The pressure needed for a chosen effective electron mass in AlB3N4 (Imm2)

The question is at which pressure the effective electron mass of AlB3N4 (Imm2) reaches 0.621 mₑ, within 0.009 mₑ. We answer it with r2SCAN+D3(BJ) calculations in VASP 6.6.1. The settings we can actually compute are 0, 1, 2 and 4 GPa, and no others.

The first run, at 1 GPa, gives 0.640 mₑ. That is too high. One run does not tell us which way to go, so we try 4 GPa next and get 0.539 mₑ. From the last two runs, a straight line gives about 1.6 GPa. Closest available is 2 GPa, which gives 0.597 mₑ. 1 GPa and 2 GPa are neighbouring settings, and the target of 0.621 mₑ lies between their results. Neither result is within the tolerance, though. The closer one is 1 GPa, at 0.640 mₑ. A straight line between the two results reaches 0.621 mₑ at about 1.4 GPa.